**Biaxial strain in the (001) plane required for a target mean nearest-neighbour distance in SnO2 (rutile)**

The task is to find the biaxial strain in the (001) plane at which the mean nearest-neighbour distance of SnO2 (rutile) reaches 2.0407 Å, within 0.0030 Å. This is determined by calculations with PBEsol+D3 in SIESTA. Only the settings -3, -2, -1 and 0 % can be run.

The search starts at 0 %, with a result of 2.0791 Å. So far the value is too high. It is known that stretching a crystal usually moves its atoms apart. The next setting is therefore -2 %, which gives 2.0417 Å. This is within the tolerance, and the search ends.